The search covers 13 crystals of space group P2_1/m. Shear modulus is calculated successively with PET-OMat-S+D3(BJ) in UPET until a value within 3 GPa of 86 GPa is found.

Earlier calculations give the following volume per atom for each candidate.

```
candidate,volume per atom (Å³)
W2TeSe3,21.301
CdHgBr2Cl2,27.946
GaIn3Se4,28.208
HfS3,19.794
Ge2SnN4,13.870
Hg2SeS,25.448
Ge2SiN4,11.774
In3BiS6,22.864
Si2GeN4,11.094
TiS3,17.622
ZrS3,20.149
WMoSe3S,19.335
InBiSe3,26.580
```

For crystals of space group P2_1/m, earlier results indicate that the shear modulus is mostly lower where the volume per atom is larger. Candidates are selected accordingly.

Si2GeN4 is calculated first. Result: 102 GPa. Too high. Next candidate with a larger volume per atom: Ge2SnN4 (13.870 Å³), result 61 GPa. Linear estimate from the last two results: volume per atom ≈ 12.177 Å³. Nearest remaining candidate: Ge2SiN4 (11.774 Å³), result 87 GPa. This is the crystal being searched for, and the search ends.